Using PBE in VASP, I compute the density of one candidate after another among 11 crystals of space group F-43m that contain oxygen until one is at 8.2 g/cm³ to within 0.2 g/cm³. For each candidate I already have the mean atomic mass:

| candidate | mean atomic mass (u) |
|---|---|
| MgNb2O4 | 39 |
| KLaZrNbO6 | 46 |
| HfVO4 | 49 |
| ZrPbO4 | 60 |
| Si5O | 26 |
| TiPbO4 | 53 |
| NbPO4 | 31 |
| Lu4ZrO | 135 |
| TbSbO4 | 57 |
| Ba2TiO4 | 55 |
| Sb5O | 104 |

Earlier results for crystals of space group F-43m that contain oxygen show that those with a higher mean atomic mass mostly have a higher density. I use this to choose the next candidate. Starting with NbPO4, I get a density of 5.3 g/cm³. Below target. Next candidate: ZrPbO4, mean atomic mass 60 u, which is higher. It gives 8.3 g/cm³. Close enough to 8.2 g/cm³. This is the one.